Our goal is a formation energy of -2.4582 eV/atom, within 0.0900 eV/atom, among 9 crystals of space group I-42m. We compute the formation energy of one candidate after another with PBEsol in VASP. From earlier calculations, each candidate has the following volume per atom:

| candidate | volume per atom (Å³) |
|---|---|
| In3SbS4 | 29.216 |
| ZnTl2GeSe4 | 25.185 |
| BeAg2SnSe4 | 23.823 |
| Al4SbAs3 | 24.408 |
| NaGdTi2O6 | 11.032 |
| KTi2BiO6 | 11.665 |
| Ga4SbAs2P | 23.301 |
| ZnCu2SiTe4 | 26.036 |
| Rb3VO8 | 15.719 |

Among crystals of space group I-42m, a larger volume per atom mostly goes with a higher formation energy, according to earlier results. This guides our next pick.

For Ga4SbAs2P, our first candidate, the formation energy is -0.2706 eV/atom. Too high. A smaller volume per atom should help, so we try NaGdTi2O6 (11.032 Å³) and get -3.1114 eV/atom. We fit a straight line to the last two results and read off a volume per atom of about 13.853 Å³. Next is Rb3VO8, whose volume per atom of 15.719 Å³ is closest. It gives -1.3927 eV/atom. Joining the last two results with a straight line, we expect the target near a volume per atom of 12.813 Å³. The nearest candidate left is KTi2BiO6, with 11.665 Å³. It yields -2.4978 eV/atom. This is the crystal we are looking for, so the search stops here.